**The mean nearest-neighbour distance of Al2GaAsP2 (Cm) as a function of biaxial strain in the (001) plane: locating the target**

This part of the work searches over biaxial strain in the (001) plane for Al2GaAsP2 (Cm) until its mean nearest-neighbour distance matches 2.4246 Å to within 0.0010 Å, using PBE calculations in VASP. Only 0, +1, +2 and +3 % are open to us as settings for the runs.

Starting from 0 %, we get 2.3973 Å. Our current value is too low, and stretching a crystal usually moves its atoms apart. That tells us which side to search, so the next setting was +1 %, giving 2.4106 Å. Drawing a straight line through the last two results puts the target near +2.1 %. We ran the closest available setting, +2 %, and got 2.4196 Å. From the last two points, a straight line hits the target at roughly +2.6 %. The closest setting on offer is +3 %, with a result of 2.4240 Å. With that inside the tolerance, we can stop. The search used four runs altogether.